For ZnTe (zinc blende), the thickness of a film with (110) faces was sought at which the band gap equalled 2.441 eV to within 0.040 eV. The runs used HSE06@PBE in GPAW. The crystal structures had been relaxed with r2SCAN before these calculations. Only the settings 4.4, 8.7, 13.1 and 17.5 Å were available for the runs.

Starting at 8.7 Å, the calculated value was 2.619 eV. As the value exceeded the target and one run could not show the direction, a second run was made at 4.4 Å. It returned 3.160 eV. The last step had gone the wrong way, so the next run was made at 17.5 Å, on the other side. It gave 2.348 eV. Since the target fell between the values at 8.7 Å and 17.5 Å, 13.1 Å was chosen next. It gave 2.443 eV. This met the target: at 13.1 Å the value was 2.443 eV, after four runs in total.